Finding the biaxial strain in the (100) plane that gives Sc2AlGa (Cmmm) the wanted mean nearest-neighbour distance

We want to find the biaxial strain in the (100) plane that brings the mean nearest-neighbour distance of Sc2AlGa (Cmmm) to 2.9647 Å, within 0.0020 Å. The mean nearest-neighbour distance is calculated with PBE, using VASP 6.6.1. Calculations can be run only at the following settings: 0, +0.8, +1.6 and +2.4 %.

Starting at +1.6 %, the calculation gives 2.9749 Å.

With the result too high, the choice of the next setting follows from the fact that stretching a crystal usually moves its atoms apart. Running +0.8 % gives 2.9633 Å. With this result inside the tolerance, the search for 2.9647 Å is complete after two runs.